We want the mean nearest-neighbour distance of Al2InF9 (P4/mmm) to come to 1.832 Å, give or take 0.001 Å, by changing the pressure. Each run is a calculation with LDA in CP2K 2026.2. Only the following settings are available for runs: 0, 1.5, 3 and 6 GPa.

The first run, at 6 GPa, gives 1.819 Å. The value so far is too low. Since pressure usually brings the atoms closer together, the next setting should be 1.5 GPa. The run at 1.5 GPa gives 1.839 Å. Drawing a straight line through the last two results, we expect the target near 3.1 GPa. We run at 3 GPa, the closest setting available, and obtain 1.832 Å. Since this is within the tolerance, the search is finished after three runs.